The aim is to identify which of 12 crystals of space group P-62m has an elastic constant C11 of 214.42 GPa within 20.00 GPa. Candidates are calculated one after another with PBEsol in VASP. Values of formation energy from earlier calculations are given for each candidate in the following table.

| candidate | formation energy (eV/atom) |
|---|---|
| NbWSi | -0.49 |
| CaCuP | -0.78 |
| LiRuP | -0.65 |
| Ta5NbN6 | -1.37 |
| NiRu2 | 0.11 |
| Zr3Al3Cu2Rh | -0.59 |
| TiTaSi | -0.67 |
| Mg4AsBr3Cl2 | -1.35 |
| TaPdSi | -0.61 |
| Zr3Al3Cu2Pt | -0.66 |
| Sc6GaTe2 | -0.77 |
| Ba2SrCl6 | -2.61 |

Among crystals of space group P-62m, earlier results show that the elastic constant C11 is mostly higher where the formation energy is higher. The candidates are chosen with this in mind. For NiRu2, the first candidate, the calculated elastic constant C11 is 504.87 GPa. This result is above the target, so a crystal with a lower formation energy is taken next: CaCuP, whose formation energy is -0.78 eV/atom. It gives 129.46 GPa. From the last two results, a linear estimate points to a formation energy of roughly -0.58 eV/atom. Among those left, Zr3Al3Cu2Rh is closest with -0.59 eV/atom. It returns 217.65 GPa. With this result inside the tolerance, the crystal is identified as the one sought, after three runs.